# Screening crystals that contain lead for a desired Debye temperature

The question considered here is which of 10 crystals that contain lead reaches a Debye temperature of 222 K to within 10 K. Calculations in the unnamed code with PBEsol address it, candidate by candidate.

Earlier calculations provide the mean nearest-neighbour distance for every candidate. These values are collected below.

```
candidate    structure  mean nearest-neighbour distance (Å)
La5Pb3Br      P6_3/mcm                               3.2377
Pb8Te4SeS3        R-3m                               3.0429
Ti2SnPbO6       P4/mmm                               2.1132
Sr2HfPbO6        Fm-3m                               2.2286
ThPb              R-3m                               3.4235
PbO          rock salt                               2.5891
CdCu2PbTeS3         Cm                               2.3803
Pb4Te2SeS         P2/m                               3.0551
TiFePb2O6       P4/mmm                               2.0645
Si3Ge2PbC6        P31m                               1.9331
```

As earlier results for crystals that contain lead show, those with a larger mean nearest-neighbour distance mostly have a lower Debye temperature, and this relationship informs the order in which candidates are examined.

For PbO, the first crystal considered, the Debye temperature comes out as 245 K. The result is above the target, which points to a crystal with a larger mean nearest-neighbour distance. For Pb4Te2SeS, with a mean nearest-neighbour distance of 3.0551 Å, the value obtained is 198 K. This value is too low, so a crystal with a smaller mean nearest-neighbour distance is considered next: Pb8Te4SeS3, whose mean nearest-neighbour distance is 3.0429 Å. It gives 201 K. The guiding rule, applied to the results gathered so far, confines the mean nearest-neighbour distance of the wanted crystal to the range from 2.5891 Å to 3.0429 Å. No candidate that remains untried lies in that range, and the search accordingly concludes after three runs. Of the crystals examined, Pb8Te4SeS3 came closest, with 201 K.